The task is to find the strain along [0001] under uniaxial stress at which the minimum direct gap of AlInCu2O4 (P-3m1) reaches 3.259 eV, to within 0.006 eV. Calculations with HSE06 in VASP are used to answer it. The crystal structures were relaxed beforehand with PBE. Calculations can only be run at the following settings: -1.5, -1, -0.5 and 0 %.

We began at 0 %, which gives 3.172 eV.
The initial run was made at a limit of the range, and its value is below the target. With only one side left to explore, the next run is -1 %. The result is 3.255 eV.
The result is within tolerance of the target of 3.259 eV, and the search closes here.